Using PBE in VASP 6.6.1, we calculate the minimum direct gap of 14 crystals that contain scandium one by one until one comes within 0.100 eV of 1.164 eV.

Here is the mean nearest-neighbour distance of each candidate, taken from earlier calculations.

```
candidate           mean nearest-neighbour distance (Å)
ScAl2N3 (Cmc2_1)                                   1.94
ScAlIn2N4 (Pm)                                     2.02
ScAgF4 (R-3m)                                      2.18
LaSc2SbO6 (R32)                                    2.14
BaSc2SnO6 (R3)                                     2.13
CaSc2SnO6 (R-3)                                    2.09
BaSc2ZrO6 (R32)                                    2.08
Sr2ScNbO6 (P4/mmm)                                 2.15
LaScTa2O8 (P2)                                     1.99
Sc2GaInS6 (P-3m1)                                  2.54
YSc2In2N5 (I4mm)                                   2.28
Sc5AlIn2N8 (P3m1)                                  2.08
LuScAlInO6 (R3)                                    2.02
Sc5In3N8 (Pmm2)                                    2.26
```

The choice is guided by a trend seen in earlier results for crystals that contain scandium: the ones with a larger mean nearest-neighbour distance mostly have a smaller minimum direct gap. The first candidate, BaSc2SnO6, gives 2.973 eV. That is too high, so we pick a crystal with a larger mean nearest-neighbour distance next: YSc2In2N5, whose mean nearest-neighbour distance is 2.28 Å. It gives 0.658 eV. A linear estimate from the last two results points to a mean nearest-neighbour distance of roughly 2.25 Å. The closest remaining candidate is Sc5In3N8, at 2.26 Å, which gives 0.980 eV. To bring the value up, we choose a crystal with a smaller mean nearest-neighbour distance, namely Sr2ScNbO6 (2.15 Å). The result is 0.952 eV. The result for Sr2ScNbO6 moved away from the target, against the rule of thumb, so the mean nearest-neighbour distance is not all that counts here. We carry on with the search. Since that falls short, we go for a smaller mean nearest-neighbour distance. LaSc2SbO6, with a mean nearest-neighbour distance of 2.14 Å, gives 1.181 eV. So this crystal matches within the tolerance, and the search stops here.